Which of 17 crystals of space group Pm-3m has a volume per atom of 10.96 Å³, within 1.00 Å³? The candidates were calculated one at a time with PBE in VASP 6.6.1 to answer this.

The mean atomic mass, already known for each candidate, is listed in the following table.

| candidate | mean atomic mass (u) |
|---|---|
| Ba4Nb | 128.45 |
| Mg3H2 | 14.99 |
| LuNb3Si3 | 76.85 |
| Y3VCo | 75.32 |
| ScTa3Os | 155.61 |
| Si2C3 | 18.44 |
| Ga4O | 58.98 |
| Be | 9.01 |
| Na4HF3 | 18.75 |
| Be3CdSe | 43.68 |
| PdGe | 89.53 |
| Ru3TeC | 88.56 |
| CaSn4 | 102.98 |
| Ag3SF | 74.93 |
| Mg3PtN | 56.40 |
| PdGe3F4 | 50.04 |
| Ge3P5 | 46.59 |

Among crystals of space group Pm-3m, a higher mean atomic mass has mostly gone along with a larger volume per atom in earlier results, which served as a guide in this search.

The first calculation, for PdGe3F4, gives a volume per atom of 15.91 Å³. Being too high, the result leads to Na4HF3, a candidate with a lower mean atomic mass of 18.75 u. Its calculation gives 13.20 Å³. The value is too high, which points to a crystal with a lower mean atomic mass, and Be, whose mean atomic mass is 9.01 u, yields 10.28 Å³. This is the crystal the search was looking for, so no further candidates were examined.